The question is which of 15 crystals that contain hafnium has a density of 10.6 g/cm³, within 0.3 g/cm³. The density is calculated for one candidate at a time with PBE in VASP.

Each candidate's mean atomic mass is already available and appears in the table below.

```
candidate,structure,mean atomic mass (u)
HfNbV4,R-3m,79
Hf4Pt7Ge6,Im-3m,148
Zr3HfRu2N6,P-3m1,62
HfNbSi2O8,I-4m2,38
HfAlCN,P3m1,58
HfNbC2,P-3m1,74
HfTiO4,Pc,48
Hf3Pd2Si3,Cmcm,104
Hf2Ta3C5,R-3m,96
Hf2TiMoSi4,Pmmm,77
SrLi2HfGe2,P-62m,71
HfVW,Imma,138
Zr2HfO6,Immm,51
HfTiSe4,P-4m2,90
Hf3TiN4,Cmmm,80
```

The choice is guided by earlier results for crystals that contain hafnium. In these, crystals with a higher mean atomic mass mostly also have a higher density. Starting with Hf4Pt7Ge6, the density is 14.4 g/cm³. That is too high, so the next candidate should have a lower mean atomic mass: Hf3Pd2Si3, with 104 u. It gives 10.4 g/cm³. The search is complete after two runs, since this crystal is the one that was looked for.